**Finding a wanted density among crystals of space group R3m**

Using r2SCAN+rVV10 in VASP, I calculate the density of one candidate at a time until one of 14 crystals of space group R3m reaches 4.62 g/cm³, within 0.20 g/cm³. For every candidate I already know the mean atomic mass, as the following table shows.

```
candidate  mean atomic mass (u)
Bi2Te2S                  141.04
NbSiC2                    36.25
TaBiC2                   103.49
AlGaPN                    35.42
GaInSe2                   85.62
Sb2Te2S                  106.16
As2Te2S                   87.42
PbBiSbSe4                121.97
SiGe                      50.36
AsP                       52.95
GaAlP2                    39.66
Sb2TeSe2                 105.81
GeBiSbTe4                130.54
SiP                       29.53
```

For crystals of space group R3m, earlier results suggest that the density is mostly higher where the mean atomic mass is higher. I let this guide the search.

I begin the search with Sb2Te2S and obtain a density of 5.95 g/cm³.

That is too high, so I turn to a crystal with a lower mean atomic mass: GaInSe2, whose mean atomic mass is 85.62 u. It gives 5.27 g/cm³.

A linear estimate based on the last two results points to a mean atomic mass of about 65.99 u. With 52.95 u, AsP is the closest candidate left. It gives 4.61 g/cm³.

So this is the crystal the search was after, and I stop here.